This section concerns the biaxial strain in the (001) plane needed for the volume per atom of HfTi3N4 (P4/mmm) to reach 10.147 Å³, within a tolerance of 0.020 Å³. I ran PBE calculations in VASP 6.6.1 at successive settings. Calculations can be carried out only at the following settings: -1, -0.5, 0, +0.5 and +1 %.

I started the search at +1 %, which gave 10.398 Å³. It is known that stretching a crystal usually gives it more volume. As my value so far was too high, I moved to 0 %, where the calculation gave 10.234 Å³. A straight line through the last two runs reaches the target at about -0.53 %. The nearest available setting is -0.5 %, which gave 10.154 Å³. This lies within the tolerance around the target of 10.147 Å³, so I ended the search after three runs.